Task: pick out, from 8 crystals of space group Cc, one with a volume per atom of 20.95 Å³ (within 0.20 Å³). The volume per atom comes from r2SCAN+rVV10 runs in the unnamed plane-wave code, one crystal per run. The mean atomic mass of each candidate is known in advance. Here it is.

\begin{tabular}{lr}
\hline
candidate & mean atomic mass (u) \\
\hline
In3AsP2 & 80.22 \\
Ga3AsP2 & 57.67 \\
Ga2Te2S & 85.34 \\
Si3Ge3N8 & 29.59 \\
Mg2CdS3 & 42.87 \\
GaIn2AsP2 & 72.71 \\
Ga2InAsP2 & 65.19 \\
ZnSnAsP & 72.50 \\
\hline
\end{tabular}

Earlier results for crystals of space group Cc show a pattern. Those with a higher mean atomic mass mostly have a larger volume per atom. This guides our choice.

First up is GaIn2AsP2, with a result of 24.33 Å³. This is above the target. Next comes Ga3AsP2, whose mean atomic mass is lower: 57.67 u. It gives 20.84 Å³. This crystal meets the target of 20.95 Å³. The search is complete.